### Search over biaxial strain in the (001) plane for a set mean nearest-neighbour distance of WO3 (ReO3 type)

The question is which biaxial strain in the (001) plane brings the mean nearest-neighbour distance of WO3 (ReO3 type) to 1.895 Å, within 0.002 Å. Calculations with PBEsol in VASP 6.6.1 answer it. The available settings are -1.5, -0.75, 0, +0.75 and +1.5 %. No others can be run.

Run one is at 0 %. It gives 1.904 Å. The value so far is too high. It is known that stretching a crystal usually moves its atoms apart. This points to -0.75 %. The run there gave 1.894 Å. This is within the tolerance. The search ends. Exactly 1.895 Å corresponds to about -0.675 %, by interpolation between runs.